### Crystals of space group F-43m: looking for a chosen band gap

We look for a crystal with a band gap of 1.44 eV, give or take 0.10 eV, among 10 crystals of space group F-43m. The band gap is computed for one candidate after another, with PBE in VASP.

The table below lists the mean nearest-neighbour distance for each candidate, taken from earlier calculations.

| candidate | mean nearest-neighbour distance (Å) |
|---|---|
| MgSc4ZnO8 | 2.0691 |
| MgMnRh4O8 | 2.0465 |
| ZnIn4HgO8 | 2.1654 |
| GdAgHgPt | 3.0192 |
| Al5CuS8 | 2.3203 |
| GaNiPtRe | 2.6502 |
| LiLaHfTiO6 | 2.1311 |
| BaCaYSbO6 | 2.2153 |
| AlFeNiAg | 2.6172 |
| MgIn4CdTe8 | 2.9063 |

Among crystals of space group F-43m, a larger mean nearest-neighbour distance has mostly gone with a smaller band gap in earlier results. We use that to guide the choice.

1. Our first calculation is for BaCaYSbO6 and gives 3.40 eV.
2. The value lies above the target, and AlFeNiAg, whose mean nearest-neighbour distance of 2.6172 Å is larger, is tried next. The result is 0.00 eV.
3. Too low a value calls for a smaller mean nearest-neighbour distance. The candidate Al5CuS8, with 2.3203 Å, is calculated next and gives 1.41 eV.

This is the crystal we were looking for, so the search stops here.